Crystals of four elements with a given minimum direct gap

The search seeks, among 10 crystals of four elements, one with a minimum direct gap of 0.37 eV to within 0.09 eV, calculating each candidate in turn with PBE in Quantum ESPRESSO.

From earlier calculations, the candidates have the following formation energies.

| candidate | structure | formation energy (eV/atom) |
|---|---|---|
| YScGa4N6 | Cm | -0.8071 |
| ScTaSn2O6 | Pmm2 | -2.2888 |
| LiGaIr4O8 | F-43m | -0.7428 |
| YSc2AlN4 | R3m | -1.5729 |
| BaNa4S2Br2 | P4/mmm | -1.4321 |
| ScGaIn2O6 | P-6m2 | -2.0631 |
| Zn6TeSe2S3 | P3m1 | -0.6788 |
| K2NaNb3S9 | P3m1 | -0.9444 |
| Zn4Te2SeS | Pm | -0.5547 |
| BaLiGaF6 | P-31c | -3.2098 |

In earlier results for crystals of four elements, those with a higher formation energy mostly showed a smaller minimum direct gap. Candidates are chosen with this in mind.

The first candidate, K2NaNb3S9, gives a minimum direct gap of 0.65 eV.

To lower the result, YScGa4N6, with a higher formation energy of -0.8071 eV/atom, is calculated next: 2.64 eV.

The value for YScGa4N6 runs against the expected trend, and formation energy alone does not determine the outcome. To lower the result, Zn4Te2SeS, with a higher formation energy of -0.5547 eV/atom, is calculated next: 0.37 eV.

It is thus the crystal sought, found after three runs.